Matching a desired minimum direct gap among crystals that contain magnesium

The task is to pick out, among 11 crystals that contain magnesium, one with a minimum direct gap of 1.17 eV, within 0.10 eV. Each candidate is calculated in turn with PBE in Quantum ESPRESSO.

What earlier calculations tell us about the formation energy of the candidates is summarised in this table.

| candidate | structure | formation energy (eV/atom) |
|---|---|---|
| MgTi2O5 | Cmc2_1 | -2.975 |
| Mg2Zn2GeO5 | R3m | -1.707 |
| Sr2MgWO6 | I4/m | -2.749 |
| Mg3BeO4 | Cm | -2.549 |
| Mg6TeS5 | P3m1 | -1.312 |
| MgZrAl2O6 | R32 | -2.932 |
| MgZnSe2 | R3m | -0.963 |
| MgZn3Te4 | Cm | -0.562 |
| CaMgF4 | Pmn2_1 | -3.637 |
| BaMgTeS | R3m | -1.402 |
| MgGa2SiO6 | P-6m2 | -1.962 |

For crystals that contain magnesium, previous calculations show that those with a higher formation energy usually have a smaller minimum direct gap, and the search makes use of this trend.

The first candidate is MgZrAl2O6, and its minimum direct gap comes out at 3.75 eV. Being too high, the result points towards a higher formation energy, so Mg6TeS5 is tried next. Its formation energy is -1.312 eV/atom, and it yields 1.29 eV. The value lies above the target. A higher formation energy is needed, and MgZnSe2, with -0.963 eV/atom, gives 1.55 eV. With MgZnSe2, the value went the wrong way, which shows that the formation energy is not the only thing that matters. Even so, the search carries on. Since the value is above the target, the search moves to a crystal with a higher formation energy, namely MgZn3Te4 (-0.562 eV/atom), which gives 1.17 eV. This is within the tolerance of the target value, so this crystal is the answer.